This brief seeks the shear strain between [001] and [110] that brings the minimum direct gap of Cd4Te3Se (P-43m) to 0.45 eV within 0.01 eV, using PBEsol in GPAW. The choice of setting is confined to 0, +1.8, +3.6 and +5.4 %.

The first run, at +3.6 %, gives 0.42 eV.

Too low, but a single run cannot show which way to go. A second run at 0 % gives 0.50 eV.

A straight line through the last two runs reaches the target at about +2.2 %. The nearest available setting is +1.8 %, which gives 0.46 eV.

That meets the target of 0.45 eV within the tolerance, and the search stops after three runs.